The target is a minimum direct gap of 1.92 eV for ZrTi3O8 (P2/m), with an accepted deviation of 0.01 eV. The required biaxial strain in the (010) plane is found from a series of LDA calculations in CP2K. Prior to these calculations, all structures were relaxed with r2SCAN. Calculations can be performed only at -3, -2, -1 and 0 %.

A first calculation at 0 % yields 1.88 eV. The first run was made at the extreme setting of the range, and the value obtained there was too low. Only settings on one side remain, so -2 % is run next. It gives 1.92 eV. With this result inside the tolerance, the search is complete after two runs.